## Screening crystals that contain germanium for a target minimum optical phonon frequency

The question is which of 12 crystals that contain germanium reaches a minimum optical phonon frequency of 25.2 cm⁻¹, with a tolerance of 3.0 cm⁻¹. Candidates are calculated individually with PET-OMAD-S in UPET. The following values of the bulk modulus come from earlier calculations on the candidates.

```
candidate           bulk modulus (GPa)
BaMgAgGe2 (I-4m2)                   54
NbSi3Ge2C2 (Cm)                    135
Si3Ge2SnN8 (Pm)                    151
Si5Ge3Sn2 (R3m)                     67
WMoSi3Ge (Amm2)                    202
MgCdGe2O6 (Pmn2_1)                 199
Ge4SnPb (I-4m2)                     49
SiGeSnN4 (Cm)                      231
Si7Ge (P3m1)                        83
SrAgGe3 (I4mm)                      63
Ge4SnPb (P3m1)                      48
Sr10Si3Ge3 (F222)                   25
```

Among crystals that contain germanium, a higher bulk modulus has mostly gone with a higher minimum optical phonon frequency in earlier results. The choice of candidates follows this trend.

The first calculation, for NbSi3Ge2C2, yields a minimum optical phonon frequency of 63.8 cm⁻¹.

The value exceeds the target, so the search moves to a lower bulk modulus. Si5Ge3Sn2, at 67 GPa, gives 31.4 cm⁻¹.

Joining the two most recent results by a straight line indicates a bulk modulus of about 54 GPa. Among those left, BaMgAgGe2 (54 GPa) lies nearest and gives 58.8 cm⁻¹.

Against the trend, BaMgAgGe2 moves the result away from the target. The search continues, with bulk modulus treated as a guide rather than a rule. Since the value is above the target, a crystal with a lower bulk modulus is chosen next. This is Sr10Si3Ge3 (25 GPa), which gives 16.6 cm⁻¹.

Fitting a straight line to the last two points gives a target bulk modulus near 31 GPa. Ge4SnPb (P3m1), with 48 GPa, is the nearest candidate left and gives 27.2 cm⁻¹.

The value falls inside the tolerance. This is the crystal the search was for.